## Setting the mean nearest-neighbour distance of GaAs (zinc blende) through the biaxial strain in the (110) plane

Which biaxial strain in the (110) plane brings the mean nearest-neighbour distance of GaAs (zinc blende) to 2.4265 Å within 0.0020 Å? Bond-order runs in LAMMPS decide it. Choice of setting is restricted to -1.5, -0.75, 0, +0.75 and +1.5 %.

At 0 % the result is 2.4526 Å. The value is too high. Since stretching a crystal usually moves its atoms apart, the next setting is -0.75 %, which gives 2.4400 Å.

By a linear estimate the target lies at about -1.55 %. Next run at -1.5 %, the nearest setting: 2.4277 Å. This lies within tolerance. No further runs are needed.